Here we search for the biaxial strain in the (001) plane that gives Sr2HfTiO6 (Amm2) a band gap of 2.501 eV, to within 0.006 eV. The calculations are done with vdW-DF-cx, using SIESTA 5.4.2. The atomic positions and cell shapes come from an earlier relaxation with r2SCAN. To answer this, we work with a short list of settings: -0.75, 0, +0.75 and +1.5 %. No other settings can be used for the runs.

The first run, at 0 %, gives 2.534 eV. So far the value is too high. To learn which way to move, we need a second point, and we take it at -0.75 %. The result is 2.583 eV. If we draw a straight line through the last two results, it meets the target at roughly +0.51 %. We take the closest available setting, +0.75 %, and get 2.497 eV. This is close enough to the target of 2.501 eV, so the search ends after three runs.